### Finding the pressure that gives Ti3V2CN4 (R3m) a wanted change in volume per atom

At which pressure does the change in volume per atom of Ti3V2CN4 (R3m) reach -3.570 %, within 0.100 %? This is answered with PBEsol calculations in VASP. The calculations are limited to 3, 6, 9 and 12 GPa, and no other settings are possible.

We start at 9 GPa and obtain -2.701 %. The value is above the target. With a single point the direction is not yet known, so we try 12 GPa next and get -3.527 %. With this, the target -3.570 % is met within the tolerance. The search is complete.